Among 11 crystals of space group I-4m2, find one with a shear modulus of 65.23 GPa (tolerance 3.00 GPa). Calculations: SevenNet-l3i5 in SevenNet, one candidate per run.

Each candidate's formation energy, from earlier calculations:

```
candidate   formation energy (eV/atom)
AlGa4As4N                       -0.237
In3AsP2                         -0.230
Zn5Te4Se                        -0.523
LuNbSiGeO8                      -2.598
HfSi2SnO8                       -2.622
LuNbSi2O8                       -2.893
TiSi2SnO8                       -2.414
AlCoNiCu                        -0.263
ZrHf2TaN4                       -1.567
YTaSi2O8                        -2.939
ZrSi2SnO8                       -2.568
```

Among crystals of space group I-4m2, those with a higher formation energy have mostly had a lower shear modulus in earlier results. That guides which candidate to try.

1. First up: AlGa4As4N, giving 27.39 GPa.
2. Too low. A lower formation energy should help, so the next candidate is ZrHf2TaN4, with a formation energy of -1.567 eV/atom. It gives 98.35 GPa.
3. Too high. A higher formation energy should help, so AlCoNiCu (-0.263 eV/atom) comes next and yields 63.53 GPa.

That is the one, so no further candidates need to be checked.